The aim was to find the strain along [11-20] under uniaxial stress at which the band gap of ScAl2InO6 (P-3m1) reached 2.93 eV, within 0.01 eV. Calculations with PBEsol in Quantum ESPRESSO 7.5 were used. Runs were possible only at -2, -1, 0, +1 and +2 %.

A first calculation at +2 % returned 2.84 eV.

Run 1, at the end of the range, fell short of the target. The search therefore continued on the one remaining side with 0 %, which gave 2.92 eV.

As this lay within the tolerance, the search stopped here, having used two runs.